Screening of crystals that contain aluminium for a chosen band gap

Among 13 crystals that contain aluminium, one with a band gap of 6.409 eV is sought. The tolerance is 0.090 eV. Calculations use HSE06+D3 in VASP and cover one candidate per run. For each candidate, the mean nearest-neighbour distance was calculated earlier. The table below collects these values.

\begin{tabular}{lr}
\hline
candidate & mean nearest-neighbour distance (Å) \\
\hline
Al2Te5 (C2/m) & 2.6532 \\
MgAl2Se4 (R-3m) & 2.3867 \\
Al2Bi2Te3S3 (Pm) & 2.6094 \\
AlSbBr6 (C2/m) & 2.3713 \\
NbAlF8 (Amm2) & 1.7554 \\
AlS (P6\_3/mmc) & 2.3012 \\
Al2Cd2Se5 (P-3m1) & 2.4894 \\
AlIn2Se3 (P1) & 2.4920 \\
Al2TeSe (P-6m2) & 2.5415 \\
Ca2Al2Se5 (P-3m1) & 2.5261 \\
AlSnPS (P3m1) & 2.4197 \\
Al2TeSe (P3m1) & 2.5423 \\
Al2Se5 (C2/m) & 2.4041 \\
\hline
\end{tabular}

Earlier results for crystals that contain aluminium show a trend. Those with a larger mean nearest-neighbour distance mostly have a smaller band gap. This guides the choice of candidates.

First, AlS is tried. Its band gap is 2.466 eV. The result falls short. The search moves to a smaller mean nearest-neighbour distance. The candidate is NbAlF8, at 1.7554 Å. The result is 6.459 eV. This is the crystal looked for. The search concludes.